Calculations with r2SCAN in VASP are used to locate the biaxial strain in the (10-10) plane at which SiGe3O8 (R-3) has a band gap of 2.41 eV, within 0.03 eV. Calculations are available only at -3, -2, -1 and 0 %.

A first calculation at -3 % yields 2.95 eV.

A value that is too high at the extreme setting of the range leaves only one direction open. The search continued with -1 % and obtained 2.60 eV.

A straight line through the last two runs reaches the target at about +0.1 %. The nearest available setting is 0 %, which gives 2.42 eV.

With this result inside the tolerance, the search is complete.